# Step by step: choosing the share of Zn replaced by Cd for a wanted maximum zone-centre vibration frequency in ZnS (zinc blende)

Using r2SCAN+D4 in the unnamed code, we will search for the share of Zn replaced by Cd at which the maximum zone-centre vibration frequency of ZnS (zinc blende) comes to 290 cm⁻¹, allowing a deviation of 2 cm⁻¹. You cannot pick any value you like here. Runs are possible at 0, 25, 50, 75 and 100 %, and at no other settings.

Starting at 50 %, the result is 313 cm⁻¹.

This value is above the target, and one point alone does not show the direction to move. A second run at 100 % gives 291 cm⁻¹. That is within the tolerance, so 100 % is the answer, with 291 cm⁻¹ after two runs.